The question here is at which biaxial strain in the (001) plane the volume per atom of Ru2Ge3 (P-4c2) reaches 14.686 Å³, to within 0.020 Å³. We answer it with LDA calculations in VASP. The runs are restricted to -0.75, 0, +0.75 and +1.5 %. No other settings can be used.

Starting at 0 %, the result is 14.803 Å³.
So far the result is too high, and we know that stretching a crystal usually gives it more volume. That points to -0.75 % as the next setting. It gives 14.685 Å³.
That is within the tolerance, and the search is complete.
By interpolation between the runs, exactly 14.686 Å³ would fall at about -0.744 %.